It is asked which of 14 crystals that contain tin has a minimum direct gap of 2.1 eV, within 0.1 eV. The minimum direct gap is calculated with PBE in Quantum ESPRESSO for one candidate at a time. Values of the formation energy are available from earlier calculations for all candidates and are summarised in the following table.

```
candidate    structure  formation energy (eV/atom)
Li2WSnO6            R3                      -2.000
Ge2Sn2Te3S          Cm                      -0.214
HfTi2Ni3Sn3       Imm2                      -0.550
SiSnSe4            I-4                      -0.380
TiSi2SnO8         Pmmm                      -2.272
ZrTiSn2O6        Fm-3m                      -2.232
Na2SnPbI6         P4/m                      -0.868
Rb2SnCl6         Fm-3m                      -1.531
Mg2HfSn2O8        C2/m                      -2.278
SnPb4Se3S2        R-3m                      -0.534
Ga2Cd3SnO8          Cm                      -1.403
ZnGeSn2O4           Cm                      -1.162
Sr3HfSn2O9      P4/mmm                      -2.556
ZrSn3O8           P3m1                      -1.718
```

Among crystals that contain tin, earlier results indicate that the minimum direct gap is mostly smaller where the formation energy is higher. The candidates are selected with this in mind.

For the first candidate, Li2WSnO6, the calculation gives 2.9 eV.

This result is too high, so a crystal with a higher formation energy is taken next: ZnGeSn2O4, with a formation energy of -1.162 eV/atom. It gives 1.8 eV.

A linear estimate from the last two results puts the target at a formation energy of about -1.391 eV/atom. The closest remaining candidate is Ga2Cd3SnO8 (-1.403 eV/atom), for which 0.4 eV is obtained.

The result for Ga2Cd3SnO8 moved away from the target, contrary to the rule of thumb, so the formation energy evidently does not account for everything. The search is continued. To raise the result, a crystal with a lower formation energy is required, and ZrSn3O8, with -1.718 eV/atom, is selected. It gives 2.1 eV.

The target of 2.1 eV is met within the tolerance, and the search among the crystals ends here.